At which strain along [001] under uniaxial stress does the transverse strain of LiAgGeO3 (Pmm2) reach 0.17 %, within 0.02 %? This is determined by calculations with PBE in VASP 6.6.1. Only the settings -1, -0.5, +0.5 and +1 % are available for calculation.

Starting at -0.5 %, a value of 0.09 % is found. The value so far is too low. Since a crystal that is stretched in one direction usually shrinks across it, the next setting was taken on the side this indicates: -1 %, which gave 0.18 %.

This meets the target of 0.17 % within the tolerance. No further runs were made. Interpolation between the runs puts the exact value of 0.17 % at about -0.944 %.